We search among 9 point defects in crystals that contain sulfur for a crystal with a change in volume per atom of 3.1 %, within 0.2 %. We calculate the change in volume per atom for one candidate at a time with PET-OMat-S+D3(BJ) in UPET. We list the distance to the site's neighbours of all candidates, taken from earlier calculations, in the table below.

```
candidate	crystal structure	defect	mean distance to neighbours (Å)
PtSnS	P2_13	12.5% I	2.706
Zn2SeS	R3m	Li-doped, cell of 28 atoms	2.419
BiSbS2I2	Pmc2_1	Ge-doped, cell of 24 atoms	2.516
W3MoSe6S2	P3m1	As-doped, cell of 36 atoms	2.552
ZrSnSe2S2	P3m1	V-doped, cell of 24 atoms	2.466
Ga4TeSe2S	P3m1	Br-doped, cell of 32 atoms	2.696
Ga2S3	Cc	Pb-doped, cell of 30 atoms	2.710
Hf3Se2S4	P-3m1	6.25% As	2.672
WS2	P6_3/mmc	I-doped, cell of 24 atoms	2.757
```

Among point defects in crystals that contain sulfur, earlier results indicate that the distance to the site's neighbours and the change in volume per atom mostly rise together, with a larger distance to the site's neighbours pointing to a larger change in volume per atom. This guides the search.

1. The search begins with Br-doped Ga4TeSe2S, which yields 2.2 %.
2. A larger distance to the site's neighbours should raise the result, so we calculate I-doped WS2, with 2.757 Å, and find 3.0 %.

This makes it the crystal sought, and the search stops here.